There are 8 crystals of space group P4/mmm to choose from. The target is an effective hole mass of 1.20 mₑ, with a tolerance of 0.03 mₑ. The candidates are calculated one after another with r2SCAN in VASP. Earlier calculations provide the band gap of all candidates. These values are listed below.

```
candidate	band gap (eV)
SrTiAl2O6	0.551
CsCaIBr2	4.809
SrZrAl2O6	2.119
SrHfAl2O6	2.561
CsSnIBr2	0.471
CsRbPb2Br6	2.038
CaTiAl2O6	0.553
TaPbNO2	0.722
```

We use a trend to guide the search. For crystals of space group P4/mmm, earlier results link a larger band gap to a larger effective hole mass in most cases. The first candidate is TaPbNO2. Its effective hole mass comes out as 0.34 mₑ. The result falls short of the target. The next crystal needs a larger band gap. SrHfAl2O6 fits this with 2.561 eV. Its result is 0.85 mₑ. Since the value is too low, the search moves to a larger band gap. The next candidate is CsCaIBr2, with 4.809 eV. It gives 1.20 mₑ. The result lies within the tolerance. This crystal is the answer, found after three runs.